**Search over pressure for a target volume per atom in YNbO4 (P-4m2)**

We asked at which pressure the volume per atom of YNbO4 (P-4m2) reaches 11.726 Å³, to within 0.050 Å³, and answered this with PBE calculations in Quantum ESPRESSO. The setting can take only the values 0, 4, 8, 12 and 16 GPa, and no other values were available for the calculations.

At 12 GPa, the first calculation yields 10.988 Å³.
At this point the value is too low. It is known that pressure lowers the volume per atom. Following this, we chose 8 GPa, which gives 11.204 Å³.
The linear estimate based on the last two runs is about -1.7 GPa. At 0 GPa, the nearest setting available, the result is 11.731 Å³.
This is within the tolerance of the target, and the search ends here.